Question: which of the 10 crystals that contain sulfur reaches a density of 5.08 g/cm³, within 0.10 g/cm³? It is answered by calculating one candidate at a time with rVV10 in the unnamed code. Each candidate's mean atomic mass is listed here:

| candidate | structure | mean atomic mass (u) |
|---|---|---|
| Hf2TeSe2S | P3m1 | 112 |
| Ge2SeS | Pmc2_1 | 64 |
| GeSnS4 | P-3m1 | 53 |
| WSnSe2S2 | P-3m1 | 87 |
| Pb4TeSeS2 | Pm | 137 |
| SnSeS | P3m1 | 77 |
| PdSiS3 | C2/m | 46 |
| WSn4S10 | P-3m1 | 65 |
| Ge2SeS | P1 | 64 |
| PtSnSe2S2 | C2/m | 89 |

To choose the next candidate, use the trend seen earlier for crystals that contain sulfur: those with a higher mean atomic mass mostly have a higher density.

1. Candidate one, Ge2SeS (P1), has a density of 4.49 g/cm³.
2. That is too low, so a crystal with a higher mean atomic mass comes next: SnSeS, with a mean atomic mass of 77 u. It gives 5.03 g/cm³.

The search therefore ends here, after two runs, with the crystal that reaches 5.08 g/cm³.